**A search among crystals that contain silicon for a wanted value of Young's modulus**

Among 12 crystals that contain silicon, I looked for one with a Young's modulus of 88.7 GPa (within 10.0 GPa), calculating candidates one by one with PBEsol in GPAW 26.7.0.

From earlier calculations, the formation energy is already available for all candidates:

| candidate | formation energy (eV/atom) |
|---|---|
| ZnSiO3 (R32) | -2.114 |
| WSiGe (I4mm) | -0.216 |
| SiGe2Pb (Pmm2) | 0.232 |
| Be2SiGeAsP3 (P1) | -0.293 |
| ZrSiN2F2 (Fdd2) | -1.989 |
| HfWSi (P3m1) | 0.027 |
| Cu4SiGeTe6 (Cm) | -0.061 |
| NiCuSi (half-Heusler) | -0.128 |
| Si2P2S (Cmc2_1) | -0.271 |
| SiC (P6_3mc) | -0.248 |
| Fe3Si (Cu3Au type) | -0.297 |
| Si9GeSn2 (P31m) | 0.098 |

Earlier results for crystals that contain silicon show that those with a higher formation energy mostly have a lower Young's modulus, and this is used to guide the choice of candidates.

Starting with ZrSiN2F2, the result is 145.3 GPa. Since the result is above the target, I chose a crystal with a higher formation energy, namely Fe3Si (-0.297 eV/atom), which gave 190.2 GPa. The result for Fe3Si moved away from the target, against the rule of thumb, so the formation energy is evidently not all that counts. Since the result is above the target, I chose a crystal with a higher formation energy, namely SiGe2Pb (0.232 eV/atom), which gave 80.8 GPa. This is the crystal in question, and the search ends after three runs.